Here it is shown how the pressure can be found at which the mean nearest-neighbour distance of WMoN2 (P-3m1) equals 2.1709 Å to within 0.0010 Å. Each run is a calculation with r2SCAN in VASP. Calculations can be run only at the following settings: 0, 4, 8 and 16 GPa.

First, the calculation is run at 16 GPa, giving 2.1527 Å.

The result obtained so far is too low. This can be corrected by using the fact that pressure usually brings the atoms closer together. On that basis 8 GPa is chosen, giving 2.1648 Å.

The next setting is found with a straight line through the last two runs, which meets the target at about 4.0 GPa. At 4 GPa, the nearest setting available, a value of 2.1713 Å is obtained.

The required accuracy has been reached, and the search is finished with three runs.